## Share of In replaced by Al needed for a chosen mean nearest-neighbour distance in Ga3InSeS3 (P3m1)

For Ga3InSeS3 (P3m1), we look for the share of In replaced by Al that brings the mean nearest-neighbour distance to 2.376 Å, to within 0.002 Å, using PBE+D3(BJ) calculations in GPAW 26.7.0. For this, the options are 0, 33.3, 66.7 and 100 %, with nothing outside that list.

We start at 66.7 %, which gives 2.381 Å.

Since the result is above the target and one run cannot show the way, the next run is at 33.3 %. It comes out at 2.391 Å.

Since the last step made things worse, we switch to 100 %, on the opposite side. The result is 2.377 Å.

That falls within tolerance, which finishes the search in three runs.